This search concerns Sr2HfTiO6 (P4/mmm): which strain along [110] under uniaxial stress brings its volume per atom to 13.05 Å³, within 0.01 Å³? Each run is a calculation with PET-MAD-S 1.6 in UPET 0.3.1. Runs can be carried out at the following settings only: 0, +0.5, +1 and +1.5 %.

The search begins at +0.5 %, with a result of 12.97 Å³.

It is known that stretching a crystal usually gives it more volume. With the current value too low, this points to +1 % as the next setting, which gives 13.01 Å³.

Drawing a straight line through the last two results places the target at about +1.50 %. The run is made at +1.5 %, the nearest setting, and gives 13.05 Å³.

The run at +1.5 % gives 13.05 Å³, which meets the target. Three runs were needed in total.